# On the choice of pressure that gives Ta2Pb2O7 (Fd-3m) a desired mean nearest-neighbour distance

The question here is at which pressure the mean nearest-neighbour distance of Ta2Pb2O7 (Fd-3m) reaches 2.067 Å, within 0.002 Å, and calculations with PBE in Quantum ESPRESSO are used to answer it. The calculations, however, can be carried out only at the settings 0, 3, 6 and 12 GPa, and the answer must therefore be sought among these values.

The search opens with a run at 0 GPa, which gives 2.105 Å. It is known that pressure usually brings the atoms closer together. With the current value too high, this fixes the side on which the search must continue, and the run with 3 GPa returned 2.094 Å.

A straight line through the last two runs reaches the target at about 10.4 GPa. The nearest available setting is 12 GPa, which gives 2.067 Å. This meets the target 2.067 Å within the tolerance, which concludes the search after three runs.

A complete record of the runs, listed in the order of their execution, is given in the table below.

<table>
<tr><th>pressure (GPa)</th><th>mean nearest-neighbour distance (Å)</th></tr>
<tr><td>0</td><td>2.105</td></tr>
<tr><td>3</td><td>2.094</td></tr>
<tr><td>12</td><td>2.067</td></tr>
</table>